On the biaxial strain in its plane required for a given mean nearest-neighbour distance of PtSeS (single layer)

I searched for the biaxial strain in its plane that gives PtSeS (single layer) a mean nearest-neighbour distance of 2.464 Å, accepting a deviation of 0.001 Å. All runs used GFN1-xTB with tblite 0.8.0. No settings other than -0.8, 0, +0.8 and +1.6 % can be used for the runs.

At 0 %, the calculation gives 2.469 Å. At this point the result is too high. It is known that stretching a crystal usually moves its atoms apart, so the search moves to −0.8 %. This gives 2.464 Å. This agrees with 2.464 Å within the tolerance, so no further runs are needed.